This search looks for a minimum direct gap of 0.60 eV, within 0.10 eV, among 9 crystals that contain lead. Each candidate is calculated in turn, using r2SCAN in the unnamed plane-wave code. Structure relaxation was done with PBEsol prior to the calculations listed here. Candidates and their known mean atomic mass:

<table>
<tr><th>candidate</th><th>structure</th><th>mean atomic mass (u)</th></tr>
<tr><td>ZrTiPb2O6</td><td>Amm2</td><td>64.9</td></tr>
<tr><td>Pb2TeS</td><td>Pmmn</td><td>143.5</td></tr>
<tr><td>SrHf2PbO6</td><td>I-42m</td><td>74.8</td></tr>
<tr><td>NaTlPb2I6</td><td>P4/mmm</td><td>140.3</td></tr>
<tr><td>Pb4Te2SeS</td><td>P2/m</td><td>149.4</td></tr>
<tr><td>MgPb6Se7</td><td>R-3m</td><td>130.0</td></tr>
<tr><td>ZrTi2Pb3O9</td><td>Cm</td><td>63.5</td></tr>
<tr><td>Tl2Pb3O5F2</td><td>I4/mmm</td><td>95.7</td></tr>
<tr><td>TiSnPb2O6</td><td>R3m</td><td>67.7</td></tr>
</table>

The search relies on a rule for crystals that contain lead. From earlier results, those with a higher mean atomic mass mostly show a smaller minimum direct gap.

We start with Tl2Pb3O5F2. It gives 1.75 eV.

The result is above the target. Next is MgPb6Se7, whose mean atomic mass is higher, at 130.0 u. It gives 0.61 eV.

This crystal is the match. The search took two runs.